# Locating a prescribed basal-plane Drude plasma energy within a set of crystals that contain niobium

We seek a crystal with a basal-plane Drude plasma energy of 4.015 eV, within 0.090 eV, among 11 crystals that contain niobium. Each candidate is calculated in turn with r2SCAN, using VASP.

Previous calculations have determined the Fermi velocity of all candidates. The table gives these results.

```
candidate	mean Fermi velocity (×10⁵ m/s)
NbP2 (P6/mmm)	6.828
NbCu (NiAs type)	3.011
HfNbC (R3m)	4.111
NbPt (NiAs type)	3.830
ZrNbC (R3m)	4.070
NbPt2 (I4/mmm)	5.059
NbVSi (P3m1)	4.817
NbGaRhRu (P4mm)	4.021
TiNbC (R3m)	3.472
NbAlN2 (P3m1)	3.014
NbAl2Ru (I-4m2)	4.141
```

The choice among candidates rests on a trend seen earlier for crystals that contain niobium. There, a higher basal-plane Drude plasma energy mostly accompanies a higher Fermi velocity.

For the first candidate, NbCu, the basal-plane Drude plasma energy is 2.886 eV. The value falls short of the target, so the search moves to a higher Fermi velocity. The next candidate, NbPt, has 3.830 ×10⁵ m/s. It yields 4.765 eV. A linear estimate based on the two most recent results suggests a Fermi velocity of about 3.503 ×10⁵ m/s. The nearest remaining crystal is TiNbC, whose Fermi velocity is 3.472 ×10⁵ m/s. It gives 4.229 eV. A linear estimate from the last two results places the target near a Fermi velocity of 3.329 ×10⁵ m/s. The closest remaining candidate is NbAlN2, at 3.014 ×10⁵ m/s. Its result is 3.170 eV. The search ends without a match. The results so far and the rule that guided the search put the Fermi velocity of the wanted crystal between 3.014 ×10⁵ m/s and 3.472 ×10⁵ m/s. None of the untried candidates falls in that range. The closest result was that of TiNbC, at 4.229 eV.